**Which of the crystals that contain tin reaches the wanted bulk modulus?**

Our aim is a crystal with a bulk modulus of 48.9 GPa, within 2.0 GPa, among 9 crystals that contain tin. We calculate candidates one after the other with PET-OMat-S in UPET 0.3.1. The following table collects the volume per atom of the candidates from earlier calculations.

```
candidate               volume per atom (Å³)
DyCo2GeSn (I4mm)                        17.7
MnCu2SnSe2S2 (P-42_1m)                  22.3
In2AgSn (P4/mmm)                        24.8
Si3GeSnC (P1)                           19.1
Sn5Se4S (R-3m)                          27.2
Si4Ge5Sn (I-4)                          23.3
Co3Ni3Sn4S4 (Cm)                        16.2
Si3Ge3Sn2 (Pm)                          25.4
Sr4Ca4Ge3Sn (Pm)                        32.1
```

For crystals that contain tin, earlier results show that the bulk modulus mostly falls as the volume per atom rises, with a larger volume per atom giving a lower bulk modulus. This steers the search.

First we calculate Si3GeSnC and obtain 90.0 GPa. The result is too high, so we move to a crystal with a larger volume per atom: Sn5Se4S, with 27.2 Å³. It gives 48.5 GPa. The result identifies this crystal as the one sought, which completes the search.